At what biaxial strain in the (0001) plane does the density of Li2Fe3TeO8 (P6_3mc) come to 4.514 g/cm³, to within 0.010 g/cm³? I looked for it with PBE, run in VASP 6.6.1. I can only run it at 0, +1.5, +3 and +4.5 %.

The first run, at 0 %, gives 4.780 g/cm³. Right now the value is too high. Since stretching a crystal usually lowers its density, I moved to +3 %. The value there is 4.597 g/cm³. The linear estimate from the last two runs is about +4.4 %. I used +4.5 %, the closest setting, and got 4.515 g/cm³. That is within the tolerance, so the search stops here.